### Finding the share of Sb replaced by Bi that gives VFeSb (half-Heusler) a target lattice parameter a

The question is at which share of Sb replaced by Bi the lattice parameter a of VFeSb (half-Heusler) reaches 5.722 Å, within 0.007 Å. I answered it with PBEsol calculations in the unnamed code. I can only run the calculations at 0, 25, 50, 75 and 100 %, so the answer has to come from one of those settings.

My first run was at 100 %, which gives 5.857 Å. With the first run placed at one end of the range of settings and its result too high, all remaining candidates lie on a single side. Among them, 50 % comes next, and it gives 5.788 Å.

Fitting a straight line to the last two points puts the target near 2 %, so I ran the closest available setting, 0 %, and got 5.721 Å. That is within the tolerance, so I stopped there.

Here are all the runs I just described, in the order I made them:

| share replaced (%) | a (Å) |
|---|---|
| 100 | 5.857 |
| 50 | 5.788 |
| 0 | 5.721 |